The search concerns SrZrFe2O6 (P4/mmm): which pressure gives a mean nearest-neighbour distance of 1.9864 Å, within 0.0030 Å? It is carried out with PBEsol in VASP. Runs are restricted to the settings 0, 4, 8, 12 and 16 GPa.

At 0 GPa, the first result is 2.0017 Å.

So far the result is too high. It is known that pressure usually brings the atoms closer together. The next setting was therefore 8 GPa, which gave 1.9706 Å.

A linear estimate from the last two runs puts the target near 3.9 GPa. The closest setting available is 4 GPa, which gives 1.9866 Å.

This is within the tolerance of the target, and the search ends.